This section searches 12 crystals of space group C2/c for a minimum direct gap of 2.9 eV, with a tolerance of 0.2 eV. The minimum direct gap of each candidate is computed in turn with GPAW 26.7.0 at the HSE06@PBE level. The crystal structures had been relaxed with PBEsol before these calculations.

Known values of mean atomic mass for each candidate are given in the table.

| candidate | mean atomic mass (u) |
|---|---|
| SrC2N2O2 | 24.52 |
| PbSeO4 | 58.36 |
| Li2CO3 | 12.31 |
| HfSiO4 | 45.10 |
| GaAuO3 | 62.94 |
| RbLiF2 | 32.60 |
| KSbO2 | 48.21 |
| SrC2S2N2 | 29.11 |
| LaB3O6 | 26.73 |
| SiGe | 50.36 |
| Na3BS3 | 25.14 |
| CsGaTe2 | 114.46 |

Among crystals of space group C2/c, a higher mean atomic mass has mostly gone together with a smaller minimum direct gap in earlier results, and the choice was made accordingly.

For the first candidate, SrC2S2N2, the result is 5.0 eV. Since the value is too high, the next candidate should have a higher mean atomic mass. KSbO2 (48.21 u) is chosen and gives 2.9 eV. This crystal is therefore the one that was looked for.